For ScZrHg6 (P-6m2), the share of Hg replaced by Ag required to bring the density to 12.6 g/cm³, within 0.2 g/cm³, was established by a series of MACE-MPA-0 calculations with MACE 0.3.16. Runs can be performed only at the settings 0, 16.7, 50, 83.3 and 100 %, and no intermediate values are accessible.

The search was started at 16.7 %, where 12.0 g/cm³ was found. The value was too low. To establish the direction of the change, a further run was carried out at 83.3 %, which gave 9.4 g/cm³. The target is reached at about 1 % according to a straight line through the last two results. At 0 %, the closest available setting, 12.6 g/cm³ was found. This is within the tolerance, and the search was therefore ended.